Which of 11 crystals of space group I4/mmm has a longitudinal speed of sound of 7.6 km/s, within 0.2 km/s? To answer this, we calculated the longitudinal speed of sound of the candidates one at a time, with SevenNet-l3i5 in SevenNet. Earlier calculations have already given the mean nearest-neighbour distance for every candidate, and these values are collected in the following table.

| candidate | mean nearest-neighbour distance (Å) |
|---|---|
| Al6Co | 2.66 |
| Hf3C2N | 2.29 |
| Sr4Sb2O | 2.86 |
| Ti3C2N | 2.15 |
| AlIr7 | 2.71 |
| Ni4Ir5 | 2.61 |
| Zr3C2N | 2.34 |
| Zr2HfN3 | 2.26 |
| Ni3Os | 2.53 |
| Ag8Sn | 2.93 |
| AlNi7 | 2.48 |

The selection was guided by the trend seen earlier for crystals of space group I4/mmm, in which a larger mean nearest-neighbour distance mostly comes with a lower longitudinal speed of sound.

The first candidate was AlIr7, whose longitudinal speed of sound came out as 5.0 km/s.

As that fell short of the target, Zr3C2N followed, a crystal with a smaller mean nearest-neighbour distance (2.34 Å), and it gave 8.0 km/s.

A linear estimate from the latest two points places the target at a mean nearest-neighbour distance of about 2.39 Å, and AlNi7, whose mean nearest-neighbour distance of 2.48 Å is closest among those left, gave 5.9 km/s.

Taken together, the results so far and the rule that guided the search place the wanted crystal at a mean nearest-neighbour distance between 2.34 Å and 2.48 Å, yet none of the untried candidates falls in that range, so the search ends here without a match. The closest result was that of Zr3C2N, at 8.0 km/s.